# A screen of crystals of three elements for a desired minimum direct gap

Calculations with vdW-DF-cx in Quantum ESPRESSO 7.5 are used to search 9 crystals of three elements for one whose minimum direct gap comes to 0.703 eV, allowing a deviation of 0.100 eV, with one candidate calculated at a time. Before these calculations were carried out, the crystal structures had been relaxed with a different method, PBE. Already known for each candidate is the mean atomic mass, which the following table lists.

\begin{tabular}{lrr}
\hline
candidate & structure & mean atomic mass (u) \\
\hline
Zr3HfS8 & P1 & 59.05 \\
Zr3HfO8 & P1 & 48.35 \\
Pb2TeSe & R-3m & 155.24 \\
Ca3WO6 & P2\_1/c & 40.01 \\
Hf3TiO8 & C222 & 59.28 \\
LiYO2 & P2\_1/c & 31.96 \\
Si5GeC4 & I-4 & 26.11 \\
CsNaF2 & R-3m & 48.47 \\
Zr3HfSe8 & P1 & 90.33 \\
\hline
\end{tabular}

For crystals of three elements, earlier results indicate that a higher mean atomic mass mostly comes with a smaller minimum direct gap. This relation is used to direct the search.

1. Starting with Hf3TiO8, the calculation gives a minimum direct gap of 3.037 eV.
2. Because the value exceeds the target, Zr3HfSe8 is tried next, since its mean atomic mass of 90.33 u is higher. It returns 0.732 eV.

It follows that this is the crystal being looked for, found after two runs.